### Pressure required for a target electronic permittivity in GeO2 (rutile)

Calculations with PBEsol in VASP determine the pressure at which GeO2 (rutile) has an electronic permittivity of 4.30, to within 0.01. Runs are available only at 0, 5, 10 and 15 GPa.

First run, at 0 GPa: 4.40.
Run one sat at the edge of the available settings and came out too high. With one side left to search, 5 GPa is next. Result: 4.30.
This is within tolerance. The search ends.